I want the biaxial strain in the (010) plane at which SiGe11 (Cm) has a strain normal to the plane of -0.54 %, to within 0.06 %. To find it, I run PET-OMAD-S calculations in UPET. Runs are only possible at -1, -0.5, +0.5 and +1 %.

The first run, at -0.5 %, gives 0.28 %.

+1 % is the next setting I try, because the value is too high and a crystal that is stretched in a plane usually gets thinner across it. It yields -0.55 %. This is within the tolerance, so the search ends here after two runs.